The exercise asked which of 13 crystals that contain aluminium had a volume per atom of 28.354 Å³, within 0.700 Å³. The volume per atom was calculated with MACE-MPA-0 in MACE 0.3.16, one candidate at a time. Before any runs were made, the mean atomic mass of every candidate was available, and the table listed it.

```
candidate              mean atomic mass (u)
AlGa5N6 (R3)                             38
GaAlSb2 (F-43m)                          85
ScAlGa2In4O12 (P1)                       43
CdAl2O4 (Pnma)                           33
Ti2MnAl2FeCu2 (P-4m2)                    48
ScAl2InN4 (P3m1)                         34
ZrNb3Al2C2 (P3m1)                        56
TiAlBi2O6 (R-3)                          59
Al2Ir (I4/mmm)                           82
AlIn (P4/mmm)                            71
AlIn6As7 (Cm)                            89
Al3InSbAs2P (Pmm2)                       62
Al3BAs4 (P3m1)                           49
```

Earlier data on crystals that contain aluminium showed a higher mean atomic mass mostly paired with a larger volume per atom. The next candidate was chosen with this in mind.

We began with CdAl2O4 and obtained 10.831 Å³. The last value fell short of the target, so Al2Ir, with its higher mean atomic mass of 82 u, was calculated next, giving 14.325 Å³. The value lay below the target, so the search moved to a higher mean atomic mass. For AlIn6As7, with 89 u, the calculation gave 28.692 Å³. With the value inside the tolerance around the target of 28.354 Å³, this crystal was the answer, found after three runs.